A wanted strain normal to the plane for InAg9Sn2 (P-6m2) by adjusting the biaxial strain in the (11-20) plane

Sought: the biaxial strain in the (11-20) plane that brings the strain normal to the plane of InAg9Sn2 (P-6m2) to 4.35 %, within 0.30 %. Each run uses PET-OMat-S in UPET. Runs are restricted to -2.4, -1.2, +1.2 and +2.4 %, and the search is confined to these settings.

At -1.2 %, the first calculation gives 1.93 %. It is known that a crystal that is stretched in a plane usually gets thinner across it. Because the current value is too low, the next run used -2.4 % and obtained 4.40 %. This is within the tolerance. The search is complete after two runs.